We want to find, among 12 crystals of space group Amm2, one with an effective hole mass of 0.5 mₑ give or take 0.1 mₑ. Each candidate is calculated in turn using VASP 6.6.1 with mBJ. We started from structures that had been relaxed with r2SCAN.

For reference, the candidates and their minimum direct gaps from earlier calculations are:

\begin{tabular}{lr}
\hline
candidate & minimum direct gap (eV) \\
\hline
ScTaPb2O6 & 3.74 \\
KScSn2O6 & 3.89 \\
Sc2Al3InN6 & 2.73 \\
SrZr2PbO6 & 4.81 \\
CaHf2SnO6 & 4.00 \\
KScZr2O6 & 4.80 \\
Zn2Cd2TeSeS2 & 1.92 \\
SrCaHf2O6 & 5.50 \\
YSc2Al3N6 & 1.95 \\
Li8GeSnO8 & 5.19 \\
SrCa2Ti3O9 & 3.27 \\
BaTi2SnO6 & 2.19 \\
\hline
\end{tabular}

Earlier results for crystals of space group Amm2 show that those with a larger minimum direct gap mostly have a larger effective hole mass. This guides which candidate to try next. First up is BaTi2SnO6. The calculation gives an effective hole mass of 2.1 mₑ. Too high, so we pick a candidate with a smaller minimum direct gap. Zn2Cd2TeSeS2 has 1.92 eV and gives 0.4 mₑ. This crystal meets the target within the tolerance. The search took two runs in total.